The maximum zone-centre phonon frequency without LO shift of 9 crystals that contain aluminium is calculated one candidate after another with MACE-MPA-0 in MACE, until one is within 20.00 cm⁻¹ of 333.37 cm⁻¹. For each candidate, the volume per atom is already known from earlier calculations and is shown in the table.

```
candidate       structure  volume per atom (Å³)
AlSb          zinc blende                  29.9
Al2Ga3Sb2As3          R3m                  26.0
Al3CoNiRu            P4mm                  12.5
Nb3AlCuMo3             R3                  16.1
Al5InAs3P3             Cm                  22.8
Al2TeO2            I4/mmm                  14.6
Mn3Al5Ag2          P4/mmm                  14.6
V4AlGaB4             Cmmm                  10.2
Li2AlGaO4           P-3m1                  10.7
```

Among crystals that contain aluminium, a larger volume per atom has mostly gone together with a lower maximum zone-centre phonon frequency without LO shift in earlier results, and the choice was made accordingly.

The first candidate is AlSb, with a maximum zone-centre phonon frequency without LO shift of 275.30 cm⁻¹. The value is under the target. Next is Al2Ga3Sb2As3, whose volume per atom is smaller, at 26.0 Å³. The result is 336.91 cm⁻¹. The result matches the target of 333.37 cm⁻¹, so this is the crystal sought. The search took two runs.